Searching crystals of two elements for a given Young's modulus

Which of 16 crystals of two elements has a Young's modulus of 56.97 GPa, within 8.00 GPa? The Young's modulus is calculated with PBE+D3(BJ) in CP2K, one candidate at a time.

Earlier calculations have already determined the mean nearest-neighbour distance of each candidate. These values are listed here.

```
candidate    structure  mean nearest-neighbour distance (Å)
CdS        zinc blende                               2.5514
CdSe         NiAs type                               2.8476
SiGe9            I-4m2                               2.4579
SnC          rock salt                               2.4134
BaCl2        CdI2 type                               3.1095
LaC2            I4/mmm                               1.7365
BiSb               R3m                               3.0228
ZnAu         CsCl type                               2.7191
Sn2P          I4_1/amd                               2.7876
SnC        zinc blende                               2.1981
CdS          NiAs type                               2.7418
AlAs          wurtzite                               2.4520
LiCl         rock salt                               2.5154
AuSn         NiAs type                               2.8394
AlAs       zinc blende                               2.4597
InSn         NiAs type                               3.0878
```

For crystals of two elements, earlier results suggest that a larger mean nearest-neighbour distance usually comes with a lower Young's modulus, so the choice follows that trend.

The search begins with SnC (zinc blende), and the result is 213.12 GPa. The value is too high. Moving to a larger mean nearest-neighbour distance, we calculate BaCl2, whose mean nearest-neighbour distance is 3.1095 Å, and obtain 14.96 GPa. From a linear estimate, the target corresponds to a mean nearest-neighbour distance of roughly 2.9163 Å. We therefore calculate CdSe, whose mean nearest-neighbour distance of 2.8476 Å is nearest to this, and obtain 41.37 GPa. A linear estimate places the target near a mean nearest-neighbour distance of 2.6929 Å. The next candidate is ZnAu (2.7191 Å), the closest of those remaining, with a result of 66.95 GPa. Linear estimate from the last two results: the target should lie at a mean nearest-neighbour distance near 2.7692 Å. The closest remaining candidate is Sn2P, with 2.7876 Å. Its result is 76.49 GPa. The result for Sn2P does not follow the rule of thumb, since it is further from the target. The mean nearest-neighbour distance is only part of the picture, and the search goes on. Since the value exceeds the target, we turn to a crystal with a larger mean nearest-neighbour distance, AuSn (2.8394 Å). Its result is 61.00 GPa. With a result this close to 56.97 GPa, this crystal is the one looked for, and the search is complete.